# Search among crystals that contain bismuth for a crystal with a set Fermi velocity

The question addressed is which of 12 crystals that contain bismuth has a Fermi velocity of 11.134 ×10⁵ m/s, within 0.300 ×10⁵ m/s. The Fermi velocity is calculated one candidate at a time with PBE in the unnamed code. Below, the candidates are listed together with their mean nearest-neighbour distance, known from earlier calculations.

| candidate | mean nearest-neighbour distance (Å) |
|---|---|
| ZnSiBi2 (R3m) | 2.7161 |
| PbBi (P4/mmm) | 3.5332 |
| HgRuBiP (R3m) | 2.6418 |
| Pd2BiSb (P-6m2) | 2.8122 |
| RhBi (NiAs type) | 2.8034 |
| BiTe (rock salt) | 3.2525 |
| PbBi (R-3m) | 3.5551 |
| Li2MgBi (P4/mmm) | 3.0963 |
| InBi (CsCl type) | 3.3797 |
| HfPdBi (I4mm) | 2.9199 |
| NaBi (P4/mmm) | 3.4444 |
| InBi (R-3m) | 3.4844 |

Among crystals that contain bismuth, a larger mean nearest-neighbour distance has mostly been found together with a higher Fermi velocity in earlier results. The choice of the next candidate is guided by this. A first calculation was made for ZnSiBi2, giving 4.931 ×10⁵ m/s. Since the result was too low, InBi (R-3m) was chosen next for its larger mean nearest-neighbour distance of 3.4844 Å. A value of 10.708 ×10⁵ m/s was obtained. According to a straight line through the last two results, a mean nearest-neighbour distance of about 3.5411 Å is needed. The nearest remaining candidate, PbBi (P4/mmm) (3.5332 Å), gave 11.023 ×10⁵ m/s. This is the crystal that was looked for, and no further candidates are examined. In total, three runs were required.